The question here is at which pressure the band gap of MgMnSe2 (P-4m2) reaches 3.647 eV, within 0.005 eV. We answer it with r2SCANh calculations in VASP. Before these calculations, all structures had been relaxed with PBE. Runs can be done at 0, 0.5, 1 and 1.5 GPa, but not at any setting in between or beyond.

The search begins at 0 GPa, with a result of 3.542 eV. The first run used the setting at one end of the range, and its value came out too low. That leaves only settings on one side, so the next run uses 0.5 GPa. It gives 3.580 eV. A straight line through the last two runs reaches the target at about 1.38 GPa. The nearest available setting is 1.5 GPa, which gives 3.650 eV. This lies within the tolerance, and we stop here after three runs.

All runs from this study are collected in the following table, from first to last.

| pressure (GPa) | band gap (eV) |
|---|---|
| 0 | 3.542 |
| 0.5 | 3.580 |
| 1.5 | 3.650 |